### Isotropic strain as a control on the pressure of FeS2 (Pa-3)

Using r2SCAN in the unnamed code, the isotropic strain is varied until the pressure of FeS2 (Pa-3) lies within 1 GPa of 15 GPa. Only the settings -2.59, -2.09, -1.23, +1.83 and +2.55 % were available for the runs.

Starting at +1.83 %, the calculation gives -7 GPa. So far the result is too low, and because compressing the lattice raises the pressure, the search moves to -1.23 %. There the calculation gives 6 GPa. Linear estimation from the last two runs gives about -3.35 %. At -2.59 %, the closest setting available, the result is 15 GPa. With this value inside the tolerance, the search stops after three runs.

The table that follows gives every run in the sequence in which it was carried out.

```
strain (%)  pressure (GPa)
1.83                    -7
-1.23                    6
-2.59                   15
```